This search addresses the strain along [010] under uniaxial stress at which Ba4Nb2AlFeO12 (Amm2) attains a volume per atom of 13.624 Å³ (tolerance 0.010 Å³), using VASP at the PBE level. No settings other than 0, +1.5, +3 and +4.5 % were available for the calculations.

An initial run at +4.5 % yields 13.716 Å³. The value obtained so far was too high. Since stretching a crystal usually gives it more volume, the search was moved to +1.5 %, where 13.548 Å³ was obtained.

A straight line through the last two runs reaches the target at about +2.9 %. The nearest available setting, +3 %, gives 13.626 Å³. The target of 13.624 Å³ is thus met within the tolerance, and no further runs were required.